I now ask what share of Te replaced by Se brings the lattice parameter b of Ge2BiSbTe5 (Cm) to 5.898 Å, allowing a tolerance of 0.020 Å. To find out, I carried out a series of PBE calculations in VASP 6.6.1. Calculations are available only at the following settings: 0, 20, 60, 80 and 100 %.

I started the search at 100 %, where the value comes out as 5.789 Å. I began at one end of the range of settings, and the result there was too low. All remaining candidates lie on the opposite side, so the second run uses 60 %. It gives 5.946 Å. Drawing a straight line through the two most recent points, I expect the target at about 72 %. The nearest setting I can use is 80 %, giving 5.868 Å. Since the results for 60 % and 80 % enclose the target of 5.898 Å and no setting lies between these two, the search cannot go further, although neither result is within the tolerance. A linear estimate puts the target at about 72 %. The best available setting is 80 %, with 5.868 Å.